Among 12 crystals that contain oxygen, one with a band gap of 2.571 eV within 0.200 eV is sought. Candidates are calculated one after another using r2SCAN in the unnamed plane-wave code. From earlier calculations, the candidates have the following values of formation energy.

| candidate | formation energy (eV/atom) |
|---|---|
| LiTaO3 (Amm2) | -2.8325 |
| La2MoO2 (I4/mmm) | -1.8239 |
| HfTiO4 (Cm) | -3.4937 |
| La2Zr2O7 (Fd-3m) | -3.8049 |
| YSc3O6 (Pmn2_1) | -3.6795 |
| SrNiS2O (Cmcm) | -1.2969 |
| WSnO5 (I4mm) | -1.8494 |
| Zr2HfSnO8 (I-42m) | -3.2340 |
| BaMg2Hg3O6 (C2/m) | -1.6588 |
| TaBO4 (I4_1/amd) | -2.9301 |
| Ti5TaO10 (Amm2) | -3.0747 |
| HfSnO4 (Cm) | -2.7156 |

In earlier work on crystals that contain oxygen, crystals with a higher formation energy were mostly found to have a smaller band gap. The search uses this tendency to select candidates. HfSnO4 is taken first and gives 3.325 eV. Since the result is too high, WSnO5 is chosen next for its higher formation energy (-1.8494 eV/atom). Its calculation yields 2.658 eV. The result matches the target of 2.571 eV within the tolerance, so this is the crystal that was looked for.